To find a crystal with a density of 6.29 g/cm³, within 0.10 g/cm³, among 10 crystals that contain oxygen, the candidates are calculated successively with SevenNet-0 in SevenNet 0.13.0. Known values of the mean atomic mass for all candidates are collected in the table below.

| candidate | mean atomic mass (u) |
|---|---|
| In3AsO6 (R3) | 52 |
| Ca2TiSnO6 (P4/mmm) | 34 |
| CdO (wurtzite) | 64 |
| ZrSnO4 (C2) | 46 |
| GaPO4 (I-4) | 27 |
| MgZnGe2O6 (Cm) | 33 |
| Ba2YNbO6 (Fm-3m) | 55 |
| SrYTiB2O7 (R3) | 30 |
| Ta6O13 (C2/m) | 68 |
| La3ScO6 (R3) | 56 |

Earlier results for crystals that contain oxygen show that those with a higher mean atomic mass mostly have a higher density, and this guides the choice of candidates.

The search begins with Ta6O13, whose density is calculated to be 8.19 g/cm³. The result lies above the target. A candidate with a lower mean atomic mass is therefore selected, namely Ba2YNbO6, at 55 u, and its calculation yields 5.84 g/cm³. Drawing a straight line through the two most recent results, the target corresponds to a mean atomic mass of approximately 57 u. The closest remaining candidate is La3ScO6, at 56 u, which gives 5.75 g/cm³. The outcome for La3ScO6 runs against the guiding tendency and takes the value further from the target. The mean atomic mass is therefore an imperfect guide, and the search goes on. To raise the result, the search moves to a higher mean atomic mass, selecting CdO (64 u). The value obtained is 6.26 g/cm³. This crystal is therefore the one sought, and the search ends.